Using r2SCAN in VASP 6.6.1, we look for the pressure that brings the mean nearest-neighbour distance of LaTiNO2 (Pmma) to 2.0593 Å, within 0.0020 Å. What we have to work with is a fixed set of settings, namely 0, 5, 10 and 15 GPa.

First we try 0 GPa. That gives 2.0822 Å. The value so far is too high, and since pressure usually brings the atoms closer together, the next setting to try is 10 GPa, which gives 2.0598 Å. That result is within the tolerance, and the search ends.